We have 12 crystals of the CsCl type and want one with a lattice parameter a of 2.8304 Å, give or take 0.0400 Å. Each candidate gets its own PBEsol calculation in VASP 6.6.1.

The search can draw on the mean atomic mass, known for all candidates and listed below.

```
candidate  mean atomic mass (u)
CsCl                      84.18
YHg                      144.75
AlN                       20.49
VMn                       52.94
SnSe                      98.84
ZnAu                     131.18
ZnCu                      64.46
NiHg                     129.64
BAs                       42.87
HF                        10.00
LiW                       95.39
ZnO                       40.69
```

Earlier results for crystals of the CsCl type show that those with a higher mean atomic mass mostly have a larger lattice parameter a as well. This trend guides the choice of candidates. YHg goes first, with a lattice parameter a of 3.6662 Å. Since the value lies above the target, we choose ZnCu for its lower mean atomic mass, 64.46 u. Its result is 2.9142 Å. Drawing a straight line through the latest two points, we expect the target at a mean atomic mass of about 55.51 u. VMn, with 52.94 u, is the nearest choice and returns 2.8372 Å. With that, the search finds its crystal and ends.